Task: find the thickness of a film with (110) faces at which the minimum direct gap of CsCl (rock salt) reaches 5.255 eV, within 0.020 eV. Each run calculates the minimum direct gap with HSE06+D3(BJ) in VASP. Crystal structures come from a prior relaxation with PBE. The available settings are 7.5, 12.5, 17.5 and 22.5 Å. Runs at other settings are not possible.

Starting at 17.5 Å, the result is 5.324 eV. The result lies above the target, and a single run gives no direction. The run at 7.5 Å gives 5.001 eV. The target is bracketed by 7.5 Å and 17.5 Å. A run at 12.5 Å, in between, gives 5.261 eV. This is within the tolerance, so the search ends.